**Finding the biaxial strain in the (001) plane at which ZrSnPb2O6 (Cm) reaches a chosen volume per atom**

Here the aim is to adjust the biaxial strain in the (001) plane until the volume per atom of ZrSnPb2O6 (Cm) comes within 0.030 Å³ of 14.283 Å³. Each run is a calculation with SevenNet-0+D3(BJ) in SevenNet 0.13.0. Only the settings -1.2, 0, +1.2 and +2.4 % are available for the calculations.

We begin at 0 % and obtain 14.425 Å³. The current value is too high. From physics we expect the following: stretching a crystal usually gives it more volume. Following this, we continue with -1.2 % and obtain 14.273 Å³. This is within the tolerance of the target, so the search ends here after two runs.